For Fe2NiSi (F-43m), we search for the pressure that yields a net spin moment per atom of 1.082 μB, allowing a deviation of 0.004 μB. Each trial is a calculation with PBEsol in SIESTA 5.4.2. The calculations, however, can only be carried out at 0, 5, 10, 15 and 20 GPa, and at no other settings.

A first calculation at 0 GPa returns 1.139 μB.

With the first setting at the end of the range giving a value that is too high, there is only one direction left in which to look. The search therefore continues with 10 GPa, which yields 1.092 μB.

The last step went the right way but not far enough, so the next run is at 20 GPa, further on. It gives 1.051 μB.

Since the runs at 10 GPa and 20 GPa bracket the target, we choose 15 GPa, which lies between them, and obtain 1.071 μB.

In the end, no setting qualifies. The target of 1.082 μB falls between the results for the adjacent settings 10 GPa and 15 GPa, and both lie outside the tolerance. The closest result belongs to 10 GPa, namely 1.092 μB, and linear interpolation between the two indicates that the target would be met at about 12.4 GPa.